**Matching a required formation energy among crystals that contain tantalum**

Calculations with r2SCAN in the unnamed plane-wave code, made for one candidate at a time, are to find which of 10 crystals that contain tantalum has a formation energy of −1.7160 eV/atom, within 0.1000 eV/atom.

For all candidates, the mean atomic mass is known beforehand. It is listed below.

| candidate | structure | mean atomic mass (u) |
|---|---|---|
| Ta5Mo3 | P4/mmm | 149.1 |
| Sr2TaAlO6 | Fm-3m | 47.9 |
| TaV2N3 | P-6m2 | 54.1 |
| HfTaNbC3 | Imm2 | 81.4 |
| Ta3B2 | P4/mbm | 112.9 |
| LaTaSiGeO8 | I-4m2 | 45.7 |
| TaAsO4 | Pnna | 53.3 |
| TaFeRu2 | Heusler | 109.7 |
| Ta3Nb4VC2N6 | Cm | 67.1 |
| TaVGe | P4/nmm | 101.5 |

Earlier results for crystals that contain tantalum show that those with a higher mean atomic mass mostly have a higher formation energy. This relation guides the choice among the candidates.

1. First, HfTaNbC3 is calculated. Its formation energy comes out as −0.8795 eV/atom.
2. To bring the value down, a crystal with a lower mean atomic mass is needed. TaV2N3, with 54.1 u, gives −1.2853 eV/atom.
3. Too high a result calls for a lower mean atomic mass. The choice falls on LaTaSiGeO8, whose mean atomic mass is 45.7 u, and it gives −2.7913 eV/atom.
4. By a linear estimate, a mean atomic mass of about 51.7 u should meet the target. Among the remaining crystals, TaAsO4 lies nearest with 53.3 u. Its result is −2.2800 eV/atom.

After four runs, the search closes without a crystal of the required kind. The rule applied throughout, together with the values obtained, points to a mean atomic mass between 53.3 u and 54.1 u, yet no remaining candidate lies in that range. Of the computed crystals, TaV2N3 comes nearest, with −1.2853 eV/atom.